The band gap is calculated with HSE03 in VASP for one candidate at a time, until one of 15 crystals that contain arsenic gives 0.382 eV within 0.060 eV. Structures relaxed beforehand with PBEsol were used. For each candidate, the known mean atomic mass is given in the following table.

| candidate | structure | mean atomic mass (u) |
|---|---|---|
| LiMgAs | half-Heusler | 35.39 |
| Ga3SbAs2 | P3m1 | 80.13 |
| In3SbAsP | Imm2 | 95.35 |
| Al3GaAsP3 | Amm2 | 39.81 |
| Al3BAs4 | P-43m | 48.93 |
| In3SbAs2 | P3m1 | 102.68 |
| Al2In2SbAsP2 | Pmm2 | 67.78 |
| AlGaAsP | Pmm2 | 50.65 |
| Ga4As3P | P-43m | 66.83 |
| Ga2AsP | R3m | 61.34 |
| Na3As | P6_3/mmc | 35.97 |
| Cd3As2 | P4_2/nmc | 97.41 |
| Al6SbAs2P3 | C2 | 43.87 |
| Al2GaSb2As | Imm2 | 73.69 |
| GaIn2AsP2 | P3m1 | 72.71 |

The choice is guided by a trend seen in earlier results for crystals that contain arsenic: as the mean atomic mass rises, the band gap mostly falls.

Al2In2SbAsP2 is calculated first, giving 1.269 eV. Since the value is too high, Cd3As2 is calculated next for its higher mean atomic mass of 97.41 u. The result is 0.271 eV. A straight line through the last two results puts the target at a mean atomic mass of about 94.11 u. In3SbAsP comes nearest among those left (95.35 u) and gives 0.371 eV. The target of 0.382 eV is met by In3SbAsP at 0.371 eV after three runs.